## Which of the crystals of space group R-3 that contain oxygen has the wanted elastic constant C44?

This section looks for a crystal among 9 crystals of space group R-3 that contain oxygen whose elastic constant C44 is 96 GPa, give or take 2 GPa. Candidates are calculated one by one with MACE-MPA-0+D3(BJ) in MACE. From earlier calculations, we have the following values of volume per atom for the candidates.

```
candidate   volume per atom (Å³)
Y2AlGaO6                  10.658
AlGaBi2O6                 11.490
La2SnPbO6                 16.215
Li2NbVO6                  10.111
NaTaO3                    12.963
Sc2AlGaO6                 10.188
Mg6TeSeO12                10.754
La2TiPbO6                 14.906
La2AlGaO6                 11.410
```

Among crystals of space group R-3 that contain oxygen, earlier results indicate that the volume per atom and the elastic constant C44 tend to move in opposite directions. This is used to guide the choice. Our first calculation, for NaTaO3, yields 31 GPa. That is too low, so we turn to a crystal with a smaller volume per atom: Li2NbVO6, whose volume per atom is 10.111 Å³. It gives 95 GPa. That makes it the crystal the search was after, and it ends after two runs.